Which of 9 crystals of space group C2 that contain oxygen has a density of 2.022 g/cm³, within 0.070 g/cm³? We calculate the density with LDA in SIESTA, one candidate at a time. The mean atomic mass is known for all candidates. The table collects it.

```
candidate      mean atomic mass (u)
V2MnNiO7                         30
SiO2                             20
YInGe2O7                         42
ScInSi2O7                        30
LiScBi2O7                        53
NaLiTa2Ge2O10                    44
CdGe2SnO7                        44
WC3O8                            29
V2MnCrO7                         29
```

The choice follows a trend seen in earlier results for crystals of space group C2 that contain oxygen. Those with a higher mean atomic mass mostly have a higher density.

We start with V2MnNiO7, whose density comes out at 4.434 g/cm³.

The value is too high. Next comes SiO2, whose mean atomic mass of 20 u is lower, and it gives 2.012 g/cm³.

That value matches the target, 2.022 g/cm³, and the search ends after two runs.